Crystals of four elements: selection by Young's modulus

Task: find which of 15 crystals of four elements has a Young's modulus of 265.2 GPa, within 10.0 GPa. The Young's modulus is calculated for one candidate at a time with PET-MAD-S 1.6 in UPET. The volume per atom of each candidate is known from earlier calculations and is listed below.

| candidate | volume per atom (Å³) |
|---|---|
| CdHgSeS (P3m1) | 27.51 |
| CsSr2AsI2 (P-6m2) | 40.83 |
| Ta2Nb2As3P (P1) | 17.07 |
| Li2GeSe2S (Cc) | 22.45 |
| ZnGa4CdSe8 (C2) | 25.19 |
| Y2GaBAs4 (Pm) | 22.42 |
| Al2CuAgS4 (I-4) | 19.76 |
| InCuAg5Sn (Pmm2) | 17.85 |
| Y2GaBP4 (Pm) | 20.20 |
| LiMg2GaS4 (I-42m) | 21.47 |
| Al2GaIn4As7 (C2) | 25.88 |
| Ta3Nb3CN2 (P3) | 13.56 |
| CsSnICl2 (P4/mmm) | 38.85 |
| Hg4Te2SeS (Cm) | 31.64 |
| Zr2HfW3N6 (P3) | 11.68 |

Earlier results for crystals of four elements show that those with a larger volume per atom mostly have a lower Young's modulus. This guides the choice of candidates. ZnGa4CdSe8 is calculated first and gives 58.9 GPa. The value falls short of the target. Next is Zr2HfW3N6, which has a smaller volume per atom (11.68 Å³). Result: 395.0 GPa. By a linear estimate the target corresponds to a volume per atom of about 16.90 Å³. The nearest remaining candidate, Ta2Nb2As3P (17.07 Å³), gives 238.5 GPa. The result is too low. Ta3Nb3CN2, with a smaller volume per atom (13.56 Å³), follows and gives 266.0 GPa. That matches the target of 265.2 GPa, so this crystal is the one sought. The search is complete after four runs.